### Selecting among crystals that contain oxygen by bulk modulus

For 9 crystals that contain oxygen, the bulk modulus is calculated with MACE-MPA-0 in MACE, candidate by candidate, until one reaches 133 GPa within 7 GPa. Values of the formation energy, known from earlier calculations, are available for every candidate:

| candidate | formation energy (eV/atom) |
|---|---|
| BaSn2PbO6 (Pmm2) | -1.930 |
| TaSi2BiO8 (I-4m2) | -2.532 |
| ScAl3Cu2O8 (R-3m) | -2.462 |
| Na6S5O (P3) | -0.921 |
| TiGe2O6 (C2) | -2.260 |
| Mg2ZnCuO4 (Pm) | -1.872 |
| Hf2TiNbO8 (I-4m2) | -3.182 |
| HfGe2SnO8 (P2/m) | -2.218 |
| Si4GeSn2CO16 (C2) | -2.169 |

The choice of candidate follows a trend from earlier results for crystals that contain oxygen: where the formation energy is higher, the bulk modulus is mostly lower. The first candidate is TiGe2O6, with a bulk modulus of 24 GPa. Since the value is below the target, a crystal with a lower formation energy is chosen next. This is Hf2TiNbO8, at -3.182 eV/atom, and it gives 254 GPa. The linear estimate from the last two results is a formation energy of about -2.697 eV/atom. The closest remaining candidate is TaSi2BiO8, with -2.532 eV/atom. It gives 192 GPa. To lower the result, the search moves to a higher formation energy, choosing ScAl3Cu2O8 (-2.462 eV/atom). Its result is 163 GPa. The search ends without a match. Based on the results so far and the rule that guided the search, the wanted crystal should have a formation energy between -2.462 eV/atom and -2.260 eV/atom, but none of the untried candidates falls in this range. The closest result came from ScAl3Cu2O8, with 163 GPa.